Which of the crystals that contain tellurium meets the density requirement

This memo describes a search among 9 crystals that contain tellurium for a crystal whose density is 4.9 g/cm³, within 0.1 g/cm³. Each candidate is calculated in turn with PBE in SIESTA 5.4.2. The known mean atomic mass of all candidates is listed below.

```
candidate,structure,mean atomic mass (u)
Zn3GeTeSe2S,Pm,73.3
Cd2TeSe,P3m1,107.8
YAl3Te4,I422,85.0
Zn4Te3S,P-43m,84.5
Hg2TeSe,P4/mmm,151.9
InAgTeS,Cc,95.6
GaInTe2,I222,109.9
MgCd2HgTe4,Cm,120.0
Ba2GeTe3,P-3m1,121.7
```

Among crystals that contain tellurium, a higher mean atomic mass has mostly gone together with a higher density in earlier results, and the search uses this to choose the next candidate.

1. The first candidate is InAgTeS, and its density comes out at 5.2 g/cm³.
2. The result is above the target. We therefore move to a crystal with a lower mean atomic mass, namely YAl3Te4 (85.0 u), which gives 5.1 g/cm³.
3. Since the value is too high, the next choice is Zn4Te3S, with a lower mean atomic mass of 84.5 u. The result is 5.3 g/cm³.
4. Contrary to the rule of thumb, Zn4Te3S moved the result further from the target. This shows that the mean atomic mass is not all that matters. We continue. Since the value is too high, the next choice is Zn3GeTeSe2S, with a lower mean atomic mass of 73.3 u. The result is 4.9 g/cm³.

This crystal meets the requirement, and the search ends here.